Which of 11 crystals that contain tantalum has a Debye temperature of 498.34 K, within 10.00 K? To find out, the Debye temperature was calculated for one candidate after another with PET-OMAD-S in UPET.

The table below lists the mean nearest-neighbour distance of each candidate, taken from earlier calculations.

| candidate | structure | mean nearest-neighbour distance (Å) |
|---|---|---|
| HfTa2C3 | I4/mmm | 2.219 |
| TaNb3P4 | Pmm2 | 2.516 |
| HfTa3C4 | P4/mmm | 2.220 |
| ZrTaV2N4 | R-3m | 2.116 |
| TaNb5CN5 | P3m1 | 2.165 |
| TiTaCN | P3m1 | 2.187 |
| TaNb3Bi4 | Pmm2 | 2.846 |
| TiTaRe2 | Pmmm | 2.677 |
| TaNb2V3N6 | Amm2 | 2.093 |
| BaTaO3 | cubic perovskite | 2.206 |
| TaNbVN3 | Amm2 | 2.143 |

In earlier results for crystals that contain tantalum, the mean nearest-neighbour distance and the Debye temperature mostly move in opposite directions, with a larger mean nearest-neighbour distance going with a lower Debye temperature, and this guided the choice.

I began with ZrTaV2N4, which gives 529.95 K. Since the result is too high, I moved to TaNb5CN5, whose mean nearest-neighbour distance is larger at 2.165 Å, and this gives 565.04 K. TaNb5CN5 gives a result further from the target, which goes against the rule of thumb and shows that the mean nearest-neighbour distance is not all that counts. The search continues below. Since the result is too high, I moved to HfTa3C4, whose mean nearest-neighbour distance is larger at 2.220 Å, and this gives 498.45 K. Since this is within the tolerance, the search ended here with the crystal that was being looked for, having needed three runs.